The task is to pick out, from 12 crystals that contain lanthanum, one with a formation energy of -1.46 eV/atom within 0.09 eV/atom. The candidates are calculated singly with TM in VASP. We already have the mean nearest-neighbour distance for all candidates from earlier work, as follows.

\begin{tabular}{lr}
\hline
candidate & mean nearest-neighbour distance (Å) \\
\hline
La2MgSiO6 (R-3) & 1.966 \\
LaSiO (R-3m) & 2.402 \\
La4SnPb3O4 (I4mm) & 2.645 \\
La2MgTiO6 (R-3) & 2.060 \\
La2MgHfO6 (R-3) & 2.127 \\
LaZnSi (P6\_3/mmc) & 2.692 \\
LaNbS4 (I4\_1/a) & 2.400 \\
LaWO4 (Cmmm) & 2.034 \\
LaNbSe4 (I4\_1/a) & 2.524 \\
La4Sn3PbO4 (I4mm) & 2.621 \\
La2MgGeO6 (R-3) & 2.025 \\
LaNbO4 (I4\_1/a) & 1.977 \\
\hline
\end{tabular}

We lean on earlier results for crystals that contain lanthanum, in which a larger mean nearest-neighbour distance mostly goes together with a higher formation energy. The first candidate is LaWO4, and it gives -2.49 eV/atom. That is too low, so we moved to a crystal with a larger mean nearest-neighbour distance: LaNbS4, at 2.400 Å. It gives -1.42 eV/atom. This is the one we were looking for, found after two runs.